Screening crystals of space group R3m by their elastic constant C13

Our question is which of 11 crystals of space group R3m has an elastic constant C13 equal to 44 GPa, within a tolerance of 2 GPa. We answer it by calculating one candidate at a time, with PET-OMAD-S+D3(BJ) in UPET. For each candidate, the volume per atom is known from earlier calculations and is shown below.

| candidate | volume per atom (Å³) |
|---|---|
| Al4In3As4P3 | 23.278 |
| Ga5As4P | 21.487 |
| In7Sb2As5 | 29.010 |
| Ga6InN7 | 11.733 |
| HfSiC2 | 12.786 |
| Ga7Sb2As5 | 23.501 |
| AlGa4Sb5 | 27.638 |
| MgSnN2 | 13.746 |
| Zn4CdTe2Se3 | 24.741 |
| Zn5TeS4 | 20.198 |
| Al7Sb2As5 | 23.827 |

For crystals of space group R3m, earlier results suggest a simple rule: where the volume per atom is larger, the elastic constant C13 is mostly lower. We let this rule guide the search.

1. For the first run we choose AlGa4Sb5, and obtain 30 GPa.
2. Since the value is too low, the next candidate should have a smaller volume per atom. We take Zn4CdTe2Se3 (24.741 Å³) and find 38 GPa.
3. From a straight line through the last two results we estimate a volume per atom of about 22.568 Å³. The best match among the remaining crystals is Al4In3As4P3 (23.278 Å³), for which we find 41 GPa.
4. A straight line through the last two results places the target at a volume per atom of about 21.815 Å³. Of the remaining candidates, Ga5As4P comes nearest, with 21.487 Å³, and it gives 38 GPa.
5. The value for Ga5As4P lies further from the target than before, so the volume per atom cannot be the only consideration. We nevertheless continue with the search. Since the value is too low, the next candidate should have a smaller volume per atom. We take Zn5TeS4 (20.198 Å³) and find 44 GPa.

This crystal therefore meets the target of 44 GPa, and the search is complete. It took five runs.